## Searching crystals of space group P6_3/mmc that contain sulfur for the desired density

This section follows a search through 11 crystals of space group P6_3/mmc that contain sulfur for a density of 2.2 g/cm³, with a tolerance of 0.2 g/cm³, where each candidate was calculated in turn with PBE in the unnamed code. The mean atomic mass, already known for each candidate, is listed in the following table.

| candidate | mean atomic mass (u) |
|---|---|
| CuInS2 | 61 |
| BaHfS3 | 82 |
| SrVS3 | 47 |
| TaSnS2 | 91 |
| MgS2 | 29 |
| Na2S | 26 |
| LiCuS | 34 |
| TaPbS2 | 113 |
| VPbS3 | 71 |
| Li2S | 15 |
| Cs2S | 99 |

Since earlier results for crystals of space group P6_3/mmc that contain sulfur mostly pair a higher mean atomic mass with a higher density, candidates were chosen with this in mind.

The first calculation, for TaSnS2, gives a density of 7.1 g/cm³. Since the result lies above the target, the next candidate has a lower mean atomic mass. It is Li2S, at 15 u, and it gives 1.8 g/cm³. A straight line through the last two results puts the target at a mean atomic mass of about 21 u. Of the candidates left, Na2S comes nearest, at 26 u, and it gives 2.1 g/cm³. This crystal meets the target within the tolerance and ends the search.